**Selection by maximum zone-centre phonon frequency without LO shift among crystals that contain tin**

Among 8 crystals that contain tin, one with a maximum zone-centre phonon frequency without LO shift of 523.17 cm⁻¹, within 20.00 cm⁻¹, is sought. Candidates are calculated one at a time with PBEsol in Quantum ESPRESSO.

For each candidate, the volume per atom from earlier calculations is as follows.

\begin{tabular}{lr}
\hline
candidate & volume per atom (Å³) \\
\hline
ZrSnO4 (Cmmm) & 12.5 \\
Sc3SnC (Pm-3m) & 18.0 \\
Si5Sn (P3m1) & 22.1 \\
NaSnAs (P6\_3mc) & 27.0 \\
HfSn3O8 (I-42m) & 11.3 \\
CuRh2Sn (Heusler) & 14.4 \\
SnPbO3 (P4mm) & 13.7 \\
Ba2SnO4 (I4/mmm) & 16.3 \\
\hline
\end{tabular}

Earlier results for crystals that contain tin show that a larger volume per atom mostly goes with a lower maximum zone-centre phonon frequency without LO shift. This guides the choice among the candidates.

The first candidate is SnPbO3, with a maximum zone-centre phonon frequency without LO shift of 644.15 cm⁻¹. This is too high, so a crystal with a larger volume per atom comes next: Ba2SnO4, with 16.3 Å³. It gives 602.47 cm⁻¹. A straight line through the last two results puts the target at a volume per atom of about 21.2 Å³. Of those left, Si5Sn comes nearest (22.1 Å³) and gives 482.51 cm⁻¹. This is too low, so a crystal with a smaller volume per atom comes next: Sc3SnC, with 18.0 Å³. It gives 516.56 cm⁻¹. With the result inside the tolerance of the target, this crystal is the one sought. The search took four runs.